### Screening crystals that contain antimony by estimated Vickers hardness

We look for an estimated Vickers hardness of 4.8 GPa, within 0.1 GPa, among 12 crystals that contain antimony. The candidates are calculated one after the other with PBEsol, run in the unnamed plane-wave code. We start from values found in earlier calculations. The following table gives the bulk modulus for each candidate.

```
candidate           bulk modulus (GPa)
Al2Ga4Sb3P3 (P3m1)                  63
GaAlSb2 (Pmn2_1)                    53
Al3Ga2InSb6 (P3m1)                  50
Ga5SbAs3P (R3m)                     66
AlGaSbAs (Pmm2)                     60
Al3Ga3SbAs5 (P3m1)                  66
Ga7Sb6As (R3m)                      54
Al5Sb3P2 (R3m)                      63
In5Sb3P2 (R3m)                      49
Ga5Sb3P2 (R3m)                      60
GaIn4Sb3As2 (Cm)                    48
Ga5Sb4As (R3m)                      54
```

A trend from earlier results guides the choice. Among crystals that contain antimony, those whose bulk modulus is higher mostly have an estimated Vickers hardness that is higher.

Our first calculation is for Ga5Sb3P2. The estimated Vickers hardness is 5.5 GPa.

The value is above the target. We therefore choose Ga7Sb6As, which has a lower bulk modulus of 54 GPa, and obtain 4.8 GPa.

This crystal meets the target of 4.8 GPa. The search took two runs.